The task is to find which of 11 crystals that contain oxygen has a band gap of 3.219 eV, within 0.100 eV. The band gap is calculated with rev-vdW-DF2 in VASP 6.6.1, one candidate at a time. Previous calculations provide the formation energy for all candidates. They are shown in the table that follows.

| candidate | formation energy (eV/atom) |
|---|---|
| CuO (wurtzite) | -0.57 |
| ScGe2AsO5 (P3m1) | -1.61 |
| GePb7O8 (Cm) | -1.21 |
| TaPb3PO8 (R3m) | -2.05 |
| LiPO2 (P4mm) | -1.49 |
| MgSn7O8 (R3m) | -1.44 |
| Co2SeSO (P-6m2) | -0.46 |
| ZrWMoO8 (P3m1) | -2.56 |
| InAuO (Pma2) | -0.35 |
| WTe3O12 (Pmm2) | -1.03 |
| Mg2CdPbO4 (P4mm) | -1.71 |

The choice is guided by what earlier results show for crystals that contain oxygen: a higher formation energy usually comes with a smaller band gap.

The search starts with InAuO. Its band gap is 0.000 eV.

Too low. Following the rule of thumb, we choose TaPb3PO8, whose formation energy of -2.05 eV/atom is lower, and find 2.811 eV.

Joining the last two results by a straight line, we expect the target at a formation energy of about -2.30 eV/atom. Among those left, ZrWMoO8 (-2.56 eV/atom) is nearest and gives 3.224 eV.

Its result lies within the tolerance of the target, so this is the crystal sought, found after three runs.